The task is to find the biaxial strain in the (0001) plane at which the volume per atom of Ga2TeSe (P-6m2) reaches 26.555 Å³, to within 0.090 Å³. Calculations with PBE+D3(BJ) in the unnamed code are used to answer it. The settings that can be calculated are -2.4, -1.2, 0, +1.2 and +2.4 %. Values in between cannot be run.

The initial run was made at +1.2 % and gave 27.569 Å³. It is known that stretching a crystal usually gives it more volume. As the present value is too high, the next run uses 0 %, which returns 27.211 Å³. Drawing a straight line through the two most recent results puts the target near -2.2 %. At -2.4 %, the closest available setting, the result is 26.340 Å³. The results at -2.4 % and 0 % straddle the target. A run at -1.2 %, in between, gives 26.783 Å³. The target of 26.555 Å³ falls between the results for the neighbouring settings -2.4 % and -1.2 %. Neither is within tolerance, so the search closes with no setting found. The best available is -2.4 % at 26.340 Å³, and a straight-line estimate puts the target near -1.8 %.